Question: at which biaxial strain in the (11-20) plane does the density of AlInO3 (R3m) reach 5.73 g/cm³, within 0.01 g/cm³? Calculations with MACE-MPA-0 in MACE answer it. Only the following settings are available: -3, -2, -1 and 0 %.

The search begins at 0 %, with a result of 5.61 g/cm³. Because stretching a crystal usually lowers its density and the current value is too low, the next setting to try is -2 %. This yields 5.73 g/cm³. The target was 5.73 g/cm³. This result is within the tolerance, so the search ends.